Finding the biaxial strain in the (001) plane at which Sr2TiRuO6 (I4/m) reaches a target in-plane stress

To find the biaxial strain in the (001) plane that brings the in-plane stress of Sr2TiRuO6 (I4/m) to 1.9 GPa (tolerance 0.4 GPa), we ran a series of MACE-MPA-0 calculations in MACE 0.3.16. Within this study, runs can be made at -1.6, -0.8, +0.8 and +1.6 % and at no other setting.

A first calculation at +1.6 % results in 3.7 GPa. At this stage the result was too high. It is known that more stretching needs more tensile stress, so -0.8 % was chosen next, giving -1.9 GPa. A straight line through the last two runs reaches the target at about +0.83 %. The nearest available setting, +0.8 %, gives 1.8 GPa. No further settings were tried, as this value falls within the tolerance. The search thus required three runs.